**Finding the pressure for a target band gap in Zn2CdHgS4 (Cm)**

At which pressure does the band gap of Zn2CdHgS4 (Cm) come to 2.60 eV, within 0.01 eV? This is answered with calculations in GPAW, using PBE0@PBE. The crystal structures had been relaxed beforehand with a different method, r2SCAN. Runs can be carried out at 0, 1.5, 3 and 6 GPa and at no other settings.

We begin with a run at 0 GPa. This gives 2.54 eV. The first run was made at a setting at one end of the range, and its value was too low, so only settings on one side remain. The next run therefore uses 3 GPa, which gives 2.64 eV.

The last two runs define a straight line. That line meets the target at about 1.8 GPa. The next run is at the nearest available setting, 1.5 GPa, and gives 2.60 eV. This is within the tolerance of the target. The search stops here.

The following table collects every run described so far. The rows follow the order of the calculations.

```
pressure (GPa),band gap (eV)
0,2.54
3,2.64
1.5,2.60
```